We had 11 crystals that contain bismuth and wanted one with a bulk modulus of 90.27 GPa, give or take 0.50 GPa. Each candidate took its own rev-vdW-DF2 calculation in CP2K, one after the other.

The table below gave the mean nearest-neighbour distance for every candidate, taken from earlier calculations.

```
candidate  structure  mean nearest-neighbour distance (Å)
SnBiSbTe4        R3m                                3.139
Sr2Bi2Se5      P-3m1                                3.022
Ba2Bi2Se5      P-3m1                                3.110
BiSbSe3          R3m                                2.913
ScGeBiTe4        R3m                                2.981
Ag2PbBiI        P3m1                                2.989
Cd2Bi2Se5      P-3m1                                2.878
GeBiSbTe4        R3m                                3.063
BaLiBi         P-6m2                                3.143
RuBi2           Pnnm                                2.765
CdBi4Te7       P-3m1                                3.120
```

We relied on a trend from earlier results for crystals that contain bismuth: a larger mean nearest-neighbour distance mostly came with a lower bulk modulus.

First up was Cd2Bi2Se5. Its bulk modulus was 42.95 GPa. It was too low, so we went for a crystal with a smaller mean nearest-neighbour distance. That was RuBi2, at 2.765 Å, and it came out at 90.54 GPa. That result met the target, and we were done after two runs.